## Search among crystals that contain sulfur for a given minimum direct gap

Target: a minimum direct gap of 5.978 eV, within 0.100 eV, among 8 crystals that contain sulfur. Each candidate is calculated separately with DD-r2SCANH in VASP 6.6.1. Lattice parameters and atomic positions come from an earlier relaxation with PBEsol.

Known mean atomic mass of the candidates:

| candidate | mean atomic mass (u) |
|---|---|
| LiHS (Pmc2_1) | 13 |
| TaCu3S4 (P-43m) | 62 |
| NaHS (Pmc2_1) | 19 |
| KHS (Pmc2_1) | 24 |
| AgHS (Pmc2_1) | 47 |
| MgZnS2 (P-4m2) | 38 |
| ZnCd3S4 (P-43m) | 66 |
| VCu3S4 (P-43m) | 46 |

Trend for crystals that contain sulfur from earlier results: higher mean atomic mass, mostly smaller minimum direct gap. The search follows this trend.

Run 1: TaCu3S4, minimum direct gap 3.639 eV. The value is below the target. The next candidate, MgZnS2, has a lower mean atomic mass (38 u) and gives 4.560 eV. The result is too low. NaHS, with a lower mean atomic mass of 19 u, follows and gives 6.026 eV. This meets the target within the tolerance, and the search among the crystals ends here.